Tuning the volume per atom of Ba2LaTaO6 (R-3) by biaxial strain in the (0001) plane

To establish the biaxial strain in the (0001) plane at which the volume per atom of Ba2LaTaO6 (R-3) equaled 15.98 Å³ to within 0.03 Å³, a series of PBEsol calculations was run in GPAW. Only the settings -2, -1, 0, +1 and +2 % were available for the calculations.

A first calculation was performed at −2 % and yielded 15.73 Å³. The value obtained so far was too low. Since stretching a crystal usually gives it more volume, the search moved to 0 %, which gave 15.98 Å³. The result was accordingly accepted as matching the target of 15.98 Å³, and the search was stopped.